Here, 13 crystals that contain tantalum are candidates for a volume per atom of 15.53 Å³, with a tolerance of 0.20 Å³. Their volumes per atom are calculated singly with RPBE, run in SIESTA, until one fits. The candidates are listed below together with their mean atomic mass, which is known beforehand.

| candidate | structure | mean atomic mass (u) |
|---|---|---|
| K2TaNbO6 | P4/mmm | 44.80 |
| TaNbAsP | Pmm2 | 94.94 |
| Na2TaNbO6 | R3 | 41.58 |
| TaNbAl4Ni2 | Cm | 62.40 |
| TaV2 | cubic Laves | 94.28 |
| TiTaO4 | Cmmm | 48.80 |
| TaNbC2 | Imm2 | 74.47 |
| TaP | WC type | 105.96 |
| TaNbAg2O6 | R3 | 58.56 |
| TaNbO5 | Pmn2_1 | 50.55 |
| Ba2TaAlO6 | Fm-3m | 57.86 |
| TaCoIrRu | Pmmm | 133.29 |
| TaNbP2 | Imm2 | 83.95 |

Among crystals that contain tantalum, previous calculations indicate that a higher mean atomic mass usually goes with a larger volume per atom. This trend informs which candidate to examine next. For Ba2TaAlO6, the first crystal examined, the result is 13.25 Å³. The last result lies below the target, which points to a crystal with a higher mean atomic mass. TaV2, at 94.28 u, produces 15.49 Å³. That matches the target of 15.53 Å³, so this crystal is the one being looked for.